# Screening films with (11-20) faces by ionisation energy

We searched 9 films with (11-20) faces for one with an ionisation energy of 5.10 eV, within 0.05 eV, computing the ionisation energy of each candidate in turn with PBEsol+D3 in SIESTA. We took structures that had already been relaxed with PBEsol.

From earlier calculations, the candidates have the following values of band gap.

\begin{tabular}{lrrr}
\hline
candidate & crystal structure & film & band gap (eV) \\
\hline
Al2O3(11-20) & R-3c & 4.8 Å & 2.91 \\
AlGa2As2P(11-20) & P3m1 & 5.9 Å & 0.27 \\
LaGaO3(11-20) & R-3c & 5.5 Å & 2.98 \\
AlIn3P4(11-20) & P3m1 & 8.1 Å & 1.78 \\
Ga5As3P2(11-20) & R3m & 5.9 Å & 0.23 \\
GaSb(11-20) & wurtzite & 8.6 Å & 1.00 \\
MgZnTe2(11-20) & R3m & 8.8 Å & 2.37 \\
GaBiO3(11-20) & R3c & 5.5 Å & 2.44 \\
KBrO3(11-20) & – & 12 Å, O at the surface & 3.88 \\
\hline
\end{tabular}

For films with (11-20) faces, earlier results show a higher ionisation energy mostly where the band gap is larger, so this trend guides the search. The search began with Al2O3(11-20), with a result of 6.77 eV. This is too high, so we turned to a crystal with a smaller band gap: Ga5As3P2(11-20), whose band gap is 0.23 eV, gives 5.09 eV. The result falls within the tolerance, so this is the crystal the search was looking for.